Wanted is the biaxial strain in the (001) plane at which the mean nearest-neighbour distance of TiPtSn (half-Heusler) comes to 2.660 Å, give or take 0.003 Å. The answer comes from calculations with r2SCAN in GPAW. Runs are possible only at -3, -1.5, 0, +1.5 and +3 %.

At 0 %, the first calculation gives 2.680 Å. So far the value is too high. It is known that stretching a crystal usually moves its atoms apart. This points to −3 % as the next setting. The result is 2.659 Å.

This matches the target of 2.660 Å within the tolerance. The search stops here. Interpolation between the runs puts exactly 2.660 Å at about −2.86 %.